Find one of 10 crystals of space group P4/mmm whose maximum zone-centre phonon frequency without LO shift is 752.4 cm⁻¹, within 30.0 cm⁻¹. You compute the candidates one after another using PBE in the unnamed code.

The table below lists the mean atomic mass of every candidate, which is already known.

<table>
<tr><th>candidate</th><th>mean atomic mass (u)</th></tr>
<tr><td>Na2CaIN</td><td>45.4</td></tr>
<tr><td>BaSc4Si3</td><td>50.2</td></tr>
<tr><td>Hg2TeS</td><td>140.2</td></tr>
<tr><td>NaMg2Ta3O10</td><td>48.4</td></tr>
<tr><td>ZrRuPb2O6</td><td>70.3</td></tr>
<tr><td>TaAlCo2</td><td>81.4</td></tr>
<tr><td>Zr2CuPt</td><td>110.3</td></tr>
<tr><td>Lu2Ga8Cu</td><td>88.3</td></tr>
<tr><td>GaAgTeSe</td><td>96.0</td></tr>
<tr><td>NaCa2Nb3O10</td><td>33.9</td></tr>
</table>

For crystals of space group P4/mmm, previous calculations show that mean atomic mass and maximum zone-centre phonon frequency without LO shift mostly move in opposite directions. A higher mean atomic mass thus points to a lower maximum zone-centre phonon frequency without LO shift, and we choose accordingly.

You start with Lu2Ga8Cu, which gives 211.1 cm⁻¹. To raise the value, you take NaCa2Nb3O10, with a lower mean atomic mass (33.9 u), and obtain 906.4 cm⁻¹. A straight line through the last two results puts the target at a mean atomic mass of about 45.9 u. Of the candidates left, Na2CaIN comes nearest with 45.4 u, and it gives 296.0 cm⁻¹. None of the untried candidates has a mean atomic mass between 33.9 u and 45.4 u, the range that the results and the search rule point to. The search therefore ends without a match after three runs. The closest value comes from NaCa2Nb3O10: 906.4 cm⁻¹.